The question was which of 9 crystals that contain hafnium would reach a formation energy of -2.42 eV/atom, to within 0.10 eV/atom. To answer it, the formation energy was calculated for one candidate after another with WC, using SIESTA. The following table gives the mean nearest-neighbour distance of the candidates, which had been calculated earlier.

```
candidate,structure,mean nearest-neighbour distance (Å)
Hf2InC,P6_3/mmc,2.4717
Hf2AlC,R-3m,2.4357
Hf2N2O,I4/mmm,2.0164
HfPbO3,cubic perovskite,2.2283
Ba3HfTi2O9,P-3m1,2.1573
Zr2HfTiS8,C222,2.4597
SrHfO3,I4/mcm,2.1757
Zr3Hf5Si8,Pm,2.5831
HfTi2C3,P-3m1,2.1974
```

Among crystals that contain hafnium, a larger mean nearest-neighbour distance had mostly come with a higher formation energy in earlier results, so this trend was followed when picking candidates. The search began with Hf2InC. Its formation energy came out as -0.80 eV/atom. Since the result was above the target, I moved to a smaller mean nearest-neighbour distance and took HfTi2C3 (2.1974 Å). This gave -0.97 eV/atom. This was too high, so a crystal with a smaller mean nearest-neighbour distance was chosen next: Hf2N2O, whose mean nearest-neighbour distance was 2.0164 Å. It gave -2.48 eV/atom. The result for Hf2N2O was -2.48 eV/atom, which met the target of -2.42 eV/atom. The search took three runs.